# HfTi4Se10 (P-3m1): the biaxial strain in the (0001) plane for a given mean nearest-neighbour distance

At which biaxial strain in the (0001) plane does the mean nearest-neighbour distance of HfTi4Se10 (P-3m1) reach 2.5583 Å, within 0.0010 Å? Calculations with PBE+D3(BJ) in GPAW 26.7.0 answer this. Results can be obtained at -1.6, -0.8, 0, +0.8 and +1.6 % only.

The search starts at +0.8 %. The result is 2.5745 Å. So far the value is too high. It is known that stretching a crystal usually moves its atoms apart. This points to 0 % as the next setting. The result is 2.5686 Å. A straight line through the last two runs reaches the target near -1.40 %. The nearest available setting is -1.6 %, which gives 2.5579 Å. This lies within the tolerance. The search ends after three runs.